# Matching a target mean nearest-neighbour distance within a set of crystals of space group Pmma

Among 10 crystals of space group Pmma, we look for one with a mean nearest-neighbour distance of 1.6878 Å, within 0.0300 Å, calculating the mean nearest-neighbour distance with PET-OMat-S in UPET for one candidate at a time. For guidance we list the known mean atomic mass of each candidate:

| candidate | mean atomic mass (u) |
|---|---|
| Te | 128 |
| CrSeO6 | 28 |
| Al2CoIr | 76 |
| Fe3Co | 57 |
| Ni3PdSiGe | 64 |
| CoAuSn2 | 123 |
| LaAl4Co | 51 |
| LaSc | 92 |
| FeNi | 57 |
| CoNiAs2 | 67 |

For crystals of space group Pmma, earlier results indicate that the mean nearest-neighbour distance is mostly larger where the mean atomic mass is higher. We rely on this when choosing candidates.

We begin with Ni3PdSiGe, whose mean nearest-neighbour distance comes out at 2.3856 Å. This is too high, so we turn to a crystal with a lower mean atomic mass: CrSeO6, whose mean atomic mass is 28 u. It gives 1.6996 Å. This meets the target of 1.6878 Å within the tolerance, so the search ends with this crystal.